The question is at which biaxial strain in the (001) plane the Fermi velocity of HfN (zinc blende) reaches 7.525 ×10⁵ m/s, within 0.009 ×10⁵ m/s. I answered it with PBEsol calculations in Quantum ESPRESSO 7.5. Runs are possible only at -2.4, -1.2, 0, +1.2 and +2.4 %.

Starting at 0 % gives 7.445 ×10⁵ m/s. That is too low, and one run does not show which way to go, so the second run is at +1.2 %. It gives 7.399 ×10⁵ m/s. The last two runs give a linear estimate of about −2.1 %. The next run is at −2.4 %, the nearest setting, and gives 7.522 ×10⁵ m/s. This lies within the tolerance of the target, which ends the search.